# Strain along [1-100] under uniaxial stress as a control on the minimum direct gap of Ga4TeSe3 (P3m1)

At which strain along [1-100] under uniaxial stress would the minimum direct gap of Ga4TeSe3 (P3m1) come to 1.019 eV, within 0.010 eV? We answered this with HSE06@PBE runs in GPAW. The structures had been relaxed beforehand with PBE+D3(BJ). Runs were possible only at -1.5, -0.75, 0, +0.75 and +1.5 %.

The first run, at 0 %, gave 1.095 eV.

Too high, with no direction known from one run: the next run was at +0.75 % and gave 1.019 eV.

The value was within the tolerance, which ended the search.